The question addressed here is at which biaxial strain in the (001) plane the volume per atom of Ba2TiMoO6 (P4/mmm) comes to 12.95 Å³ within 0.01 Å³. Calculations with PBE in VASP provide the answer. Runs can be carried out at -1.5, -1, -0.5 and 0 %, and at no other setting.

The search begins at 0 %, where the result is 13.19 Å³. Physical reasoning fixes the next step. The present value is too high, and stretching a crystal usually gives it more volume, so the search continues with -0.5 %, giving 13.11 Å³.

Following a straight line through the two latest results leads to about -1.50 %. The nearest setting, -1.5 %, produces 12.95 Å³. The result therefore matches the target of 12.95 Å³ within the tolerance, and no further runs are needed.